Lu2ScInN4 (I-4m2): biaxial strain in the (110) plane required for a given volume per atom

The biaxial strain in the (110) plane at which the volume per atom of Lu2ScInN4 (I-4m2) equals 12.11 Å³, to within 0.02 Å³, is found by calculations in GPAW with PBEsol. Admissible settings: -2.25, -1.5, -0.75 and 0 %. No intermediate values can be computed.

The search begins at 0 %, where the value is 12.51 Å³. With the value too high, the next setting is chosen on the side indicated by physics: stretching a crystal usually gives it more volume. This gives -1.5 %, with the result 12.24 Å³.

A line through the last two points meets the target at about -2.22 %. The run at -2.25 %, the nearest setting, yields 12.12 Å³. This meets the target 12.11 Å³ within the tolerance. The search ends, having taken three runs.